Determination of the pressure required for a target lattice parameter a in Ca2N (R-3m)

The pressure at which the lattice parameter a of Ca2N (R-3m) reaches 3.540 Å, within 0.005 Å, was determined from MS2 calculations performed with VASP 6.6.1. No runs are possible at settings other than 0, 1.5, 3 and 4.5 GPa.

A first run at 0 GPa gave 3.617 Å.

The value obtained so far was too high. Since pressure usually shortens the lattice parameters, the search moved to 1.5 GPa, which gave 3.583 Å.

A linear estimate based on the last two results places the target near 3.4 GPa. The closest available setting is 3 GPa, at which 3.553 Å was obtained.

The direction of the last step was correct, but a larger change was needed. At 4.5 GPa, a value of 3.526 Å was found.

The search ends without a suitable setting. The target of 3.540 Å lies between the results for the neighbouring settings 3 GPa and 4.5 GPa, but neither of them is within the tolerance. The closest result, 3.553 Å, is obtained with 3 GPa. Linear interpolation between the two results places the target at approximately 3.7 GPa.